The question is which share of Ca replaced by Ba brings the mean nearest-neighbour distance of CaS (rock salt) to 2.938 Å, within 0.020 Å. It is answered by PET-OMAD-S calculations carried out with UPET 0.3.1. Runs are available at 0, 25, 50, 75 and 100 % and at no intermediate or further settings.

The first run, at 100 %, gives 3.173 Å. The first run used a setting at one end of the available range, and the result was too high. Only settings on one side are therefore left, and 50 % was run next. It gave 3.025 Å. A straight line through the last two runs reaches the target at about 21 %. The nearest available setting is 25 %, which gives 2.936 Å. Since this is close enough to 2.938 Å, the search is complete.